### Finding the biaxial strain in the (100) plane at which Sc2Ge2O7 (C2/m) reaches a target maximum zone-centre phonon frequency without LO shift

The question addressed here is the biaxial strain in the (100) plane needed for the maximum zone-centre phonon frequency without LO shift of Sc2Ge2O7 (C2/m) to reach 996.36 cm⁻¹ within 0.80 cm⁻¹. It is answered by PBEsol calculations run in the unnamed code. Calculations are available only at -1.5, -0.75, 0, +0.75 and +1.5 %.

Beginning at 0 %, the calculation returns 993.06 cm⁻¹.

The value falls short of the target, but one run alone does not reveal the direction to go. A second run at +1.5 % gives 982.60 cm⁻¹.

A linear estimate from the last two runs places the target near -0.47 %. The closest setting that can be used is -0.75 %, and it yields 996.54 cm⁻¹.

This satisfies the tolerance around the target 996.36 cm⁻¹, and the search concludes after three runs.